Screening crystals of three elements for a target minimum direct gap

Among 11 crystals of three elements, I looked for one with a minimum direct gap of 3.241 eV within 0.090 eV, calculating the minimum direct gap with PBEsol in GPAW for one candidate at a time. I took the crystal structures from earlier relaxations performed with rev-vdW-DF2. The following table lists the mean atomic mass, already known for every candidate.

| candidate | structure | mean atomic mass (u) |
|---|---|---|
| MoTeS | Pm | 85.2 |
| BaSnO2 | P4mm | 72.0 |
| Pb3SO6 | P2_1/m | 75.0 |
| Sn4SeS3 | Pm | 81.2 |
| Ge3SO6 | P2_1/m | 34.6 |
| BaSnO2 | Pma2 | 72.0 |
| Sn3SO6 | P2_1/m | 48.4 |
| ZnSnO2 | P4mm | 54.0 |
| Ge2NF | Aem2 | 44.6 |
| AlBN2 | P3m1 | 16.5 |
| In2PI | P-6m2 | 96.9 |

For crystals of three elements, previous results indicate that the minimum direct gap is mostly smaller when the mean atomic mass is higher. This guided my selection. I started the search with Sn3SO6, whose minimum direct gap came out as 2.295 eV. With the result too low, I selected Ge3SO6, which has a lower mean atomic mass of 34.6 u. It yielded 3.222 eV. The crystal thus meets the criterion, and the search was complete after two runs.